## Worked example: choosing from crystals of four elements by band gap

Worked exercise: from a list of 14 crystals of four elements, identify one with a band gap of 1.204 eV, give or take 0.070 eV. The calculations use PBE0 in PySCF 2.15.1 and are done one by one. The crystal structures had been relaxed beforehand with r2SCAN.

The table lists the candidates together with their mean atomic masses, which are already known.

```
candidate           mean atomic mass (u)
RbAuH2S2 (Pm)                         58
ZnSnAsP (Cc)                          72
AlGaInN3 (P3m1)                       42
Al3InAs2P2 (Amm2)                     51
Tl3AsSe2S (Cm)                       125
AlGaCu2O4 (P-3m1)                     36
AlGaInSb3 (P3m1)                      96
CsSnI2Br (P4/mmm)                    117
In4SbAsP2 (P-42m)                     90
SnPb2Te2Se (P-3m1)                   145
CsSnBrCl2 (P4/mmm)                    80
LiAuH2S2 (Pm)                         45
K2PtI3Br (Amm2)                      105
CdSnAsP (Cc)                          84
```

For crystals of four elements, earlier results indicate that the band gap is mostly smaller where the mean atomic mass is higher. We let this steer the search. The first candidate is AlGaInSb3, whose band gap comes out at 1.033 eV. The result is below the target. The next candidate should have a lower mean atomic mass, and In4SbAsP2, at 90 u, gives 0.955 eV. Contrary to the rule of thumb, In4SbAsP2 takes us further from the target. Clearly the mean atomic mass does not settle the matter alone, and we continue. To bring the value up, we move to CsSnBrCl2, whose mean atomic mass of 80 u is lower. Its result is 1.844 eV. Drawing a straight line through the two most recent results, we expect the target near a mean atomic mass of 87 u. The closest remaining candidate is CdSnAsP, at 84 u, which yields 1.231 eV. This is the crystal we were looking for, so the search ends here.